**Search among crystals of three elements for a given mean nearest-neighbour distance**

Target: a mean nearest-neighbour distance of 2.376 Å ± 0.030 Å. Candidates: 15 crystals of three elements. Method: PBEsol, VASP 6.6.1, one candidate per run. Already available for all candidates is the mean atomic mass, tabulated below.

<table>
<tr><th>candidate</th><th>structure</th><th>mean atomic mass (u)</th></tr>
<tr><td>Zr4Hf3N7</td><td>C2/m</td><td>71.3</td></tr>
<tr><td>TiAl2O5</td><td>Cmc2_1</td><td>22.7</td></tr>
<tr><td>Cd2SO</td><td>P3m1</td><td>68.2</td></tr>
<tr><td>CdHgO2</td><td>P4/mmm</td><td>86.2</td></tr>
<tr><td>NbVIr6</td><td>Fm-3m</td><td>162.1</td></tr>
<tr><td>In3SbAs2</td><td>Imm2</td><td>102.7</td></tr>
<tr><td>Si6GeC3</td><td>R3m</td><td>27.7</td></tr>
<tr><td>SnPb3Te4</td><td>Cmmm</td><td>156.3</td></tr>
<tr><td>Ti4Al3Ru</td><td>Im-3m</td><td>46.7</td></tr>
<tr><td>Y2Mn2S7</td><td>Fd-3m</td><td>46.6</td></tr>
<tr><td>SnAsO3</td><td>Fm-3m</td><td>48.3</td></tr>
<tr><td>LiMoC2</td><td>R-3m</td><td>31.7</td></tr>
<tr><td>La2ZnSi</td><td>Amm2</td><td>92.8</td></tr>
<tr><td>MnFeSn4</td><td>I422</td><td>97.6</td></tr>
<tr><td>Zn5HgTe6</td><td>P3m1</td><td>107.8</td></tr>
</table>

For crystals of three elements, previous results show that the mean nearest-neighbour distance is mostly larger where the mean atomic mass is higher. The next candidate is chosen with this in mind. Zn5HgTe6 is calculated first, giving a mean nearest-neighbour distance of 2.640 Å. Above target. Next: Cd2SO, lower mean atomic mass (68.2 u). Result: 2.281 Å. On a linear estimate the target corresponds to a mean atomic mass of about 78.7 u. Among those left, Zr4Hf3N7 lies closest with 71.3 u. Its result is 2.242 Å. For Zr4Hf3N7 the value moved in the wrong direction. The mean atomic mass is thus not the only factor, and further candidates are calculated. Since the value lies below the target, CdHgO2 is chosen for its higher mean atomic mass of 86.2 u. Its result is 2.386 Å. This is the crystal that was sought, and the search ends.